Calculations with PBEsol in VASP were used to find at which strain along [11-20] under uniaxial stress the minimum direct gap of BaSr2Ti3O9 (P-3m1) came to 1.969 eV, within 0.006 eV. The runs were restricted to the following settings: 0, +0.8, +1.6 and +2.4 %.

The search began at 0 %, where the calculation gave 2.040 eV.
The value from the first run was too high, and that run had already used a setting at the limit of the range. This left settings on one side only. The run with +1.6 % gave 1.971 eV.
This met the tolerance, and the search stopped after two runs.